# Finding the thickness of a film with (010) faces that gives Al3InSb2P2 (Cm) a target ionisation energy

Target: an ionisation energy of 5.386 eV for Al3InSb2P2 (Cm), within 0.010 eV. Setting varied: thickness of a film with (010) faces. Each run is calculated with PBE in VASP. Calculations can be performed at 4.2, 6.3, 8.4 and 10.6 Å only.

The search starts at 10.6 Å, where the result is 5.137 eV. Only settings on one side of the first run remain, since that run sat at the end of the range and fell below the target. Running 6.3 Å gives 5.197 eV. Not far enough yet, so the search continues in the same direction to 4.2 Å, which gives 5.390 eV. That lies within the tolerance, which ends the search.

The table below lists all runs described above, in the order in which they were made.

| thickness (Å) | ionisation energy (eV) |
|---|---|
| 10.6 | 5.137 |
| 6.3 | 5.197 |
| 4.2 | 5.390 |